### Finding the biaxial strain in the (001) plane at which NiCu5 (C2/m) reaches a target volume per atom

Calculations with r2SCAN in VASP 6.6.1 are used to locate the biaxial strain in the (001) plane at which NiCu5 (C2/m) has a volume per atom of 10.984 Å³, within 0.030 Å³. Calculations are available only at -2, -1, 0, +1 and +2 %.

Beginning at 0 %, the calculation returns 11.260 Å³.

It is known that stretching a crystal usually gives it more volume. Given a result that is too high, the search continued with -2 %, which gave 10.971 Å³.

The result is close enough to 10.984 Å³ to lie within the tolerance, so the search stops here.